At which pressure does AlGaB2N4 (R3m) reach a lattice parameter a of 2.847 Å, to within 0.002 Å? This is settled by PBEsol calculations run in VASP. We can run at 0, 3, 6 and 9 GPa, with nothing in between.

First run at 0 GPa: 2.859 Å. Current result is too high, and pressure usually shortens the lattice parameters. That points to 6 GPa, which comes out at 2.835 Å. Fitting a straight line to the last pair of runs points to about 3.0 GPa. At 3 GPa, the nearest setting on offer, the result is 2.847 Å. That is within tolerance, so the search stops here.